Sought: the pressure at which Co3IrMo4 (Pmm2) has a lattice parameter a of 4.3188 Å, within 0.0010 Å. Calculations with PET-OMat-S in UPET 0.3.1. Of all settings, only 0, 2, 4 and 6 GPa can be used for runs.

First run at 2 GPa gives 4.3081 Å. It is known that pressure usually shortens the lattice parameters. With the value too low, this favours 0 GPa, which gives 4.3181 Å. That matches 4.3188 Å within tolerance, and the search stops here, after two runs.